Tuning the in-plane stress of SiC (P6_3mc) by biaxial strain in the (0001) plane

At what biaxial strain in the (0001) plane would the in-plane stress of SiC (P6_3mc) reach -118.31 GPa, within 30.00 GPa? Calculations with Tersoff in LAMMPS 22 Jul 2025 were used to find out. Only a fixed set of settings was available for the simulations: -2, -1, +1 and +2 %.

The search began at -2 %, which gave -198.75 GPa. The value so far was too low. Since more stretching needs more tensile stress, the next run used -1 %, which gave -34.08 GPa. The target of -118.31 GPa lay between the results for -2 % and -1 %, two neighbouring settings, but neither came within the tolerance. The closer of the two was -2 %, at -198.75 GPa. A straight line between the two results reached the target at about -1.5 %.